To find the crystal among 10 crystals that contain carbon whose effective electron mass is 0.374 mₑ, within 0.020 mₑ, the candidates were calculated one by one with Quantum ESPRESSO at the PBEsol level. From earlier calculations, the band gap is available for every candidate, as shown in the following table.

| candidate | band gap (eV) |
|---|---|
| CO2 (P4_12_12) | 6.5 |
| Li6SeC (R-3m) | 0.3 |
| Ge2CO6 (C222) | 3.4 |
| Si3SnC4 (Cm) | 1.9 |
| Si2CO6 (C2) | 6.2 |
| AlIn2Si3C3N3 (P31m) | 2.3 |
| Cs2Rb2CuIrC4 (P3m1) | 0.8 |
| Y2C3N6 (C2/m) | 2.4 |
| ZrGeC2 (R3m) | 1.1 |
| Li3AgC2O6 (P1) | 2.5 |

Earlier results for crystals that contain carbon show that those with a larger band gap mostly also have a larger effective electron mass, and this trend was used to guide the choice of candidates.

I started with ZrGeC2, and its effective electron mass comes out as 0.407 mₑ. The result is too high, which points to a smaller band gap. The next candidate is therefore Cs2Rb2CuIrC4, with a band gap of 0.8 eV, and it gives 0.388 mₑ. This value is sufficiently close to the target, so this crystal is the one the search was aiming for.